The task is to locate the share of S replaced by Se at which NaInS2 (R-3m) reaches a density of 4.877 g/cm³, with a tolerance of 0.060 g/cm³. Calculations were done with PBEsol in VASP. Only the following settings can be checked: 0, 25, 75 and 100 %.

First, at 100 %: 5.157 g/cm³.

The first run used the setting at one end of the range, and its value came out too high. Only settings on one side remain, so 75 % is next. It gives 4.911 g/cm³. That is within tolerance of the target, so the search stops here.